Search over biaxial strain in the (001) plane for the target band gap of SnO2 (rutile)

At which biaxial strain in the (001) plane does the band gap of SnO2 (rutile) reach 0.620 eV, within 0.010 eV? We answer this with WC calculations in FLEUR MaX-R8.1. The crystal structures come from a prior relaxation with PBE. Our setup supports runs at -2, -1, 0, +1 and +2 % only.

A first run at -2 % returns 0.704 eV. The first run uses a setting at the end of the available range and gives a value that is too high. Only settings on one side remain, so the next run uses -1 %, which gives 0.616 eV. The target of 0.620 eV is met within the tolerance, so no further run is needed. Between the runs, exactly 0.620 eV corresponds to about -1.05 % by interpolation.